Target: a bulk modulus of 93.81 GPa, within 2.00 GPa, for one of 10 crystals that contain cadmium. Calculations are done one at a time with PBEsol in VASP.

Listed here: volume per atom for every candidate, taken from earlier calculations.

```
candidate	volume per atom (Å³)
CdAg2Au (P-3m1)	17.4
Al2Cd (CdI2 type)	18.1
HfCd (P4/nmm)	20.6
CdO (wurtzite)	16.3
MgCdSe2 (P3m1)	27.2
Mg3Zn2CdS6 (C2)	21.7
YCd (CsCl type)	25.1
Zn3CdO4 (P-4m2)	12.8
ZnCdSe2 (P3m1)	25.2
Cd2Si2SbAs3 (C2)	25.2
```

Guide for the choice: in earlier results for crystals that contain cadmium, a larger volume per atom mostly comes with a lower bulk modulus. First candidate: Mg3Zn2CdS6, with a bulk modulus of 64.90 GPa. To bring the value up, CdAg2Au is chosen (volume per atom 17.4 Å³, smaller). Result: 117.86 GPa. By a straight-line estimate the target lies at a volume per atom of about 19.4 Å³. Next is HfCd (20.6 Å³), the closest left: 95.20 GPa. This crystal fits the target, and the search ends after three runs.